### The band gap of MgO (rock salt) as a function of strain along [001] under uniaxial stress: work so far

The question for MgO (rock salt) is at which strain along [001] under uniaxial stress its band gap reaches 4.731 eV, within 0.010 eV. We answer it with PBEsol calculations in VASP 6.6.1. Only the settings -2, -1, 0, +1 and +2 % are available for runs.

The search begins at 0 %, with a result of 4.650 eV. The value is below the target. With only one point we cannot yet see the direction, so the next run was at +1 %, giving 4.580 eV. Taking a straight line through the last two runs, we expect the target near -1.2 %. The run at -1 %, the nearest setting available, gives 4.691 eV. From a linear estimate through the last two points, the target lies near -1.7 %. We ran the closest available setting, -2 %, and obtained 4.728 eV. This result is inside the tolerance, so the search is complete.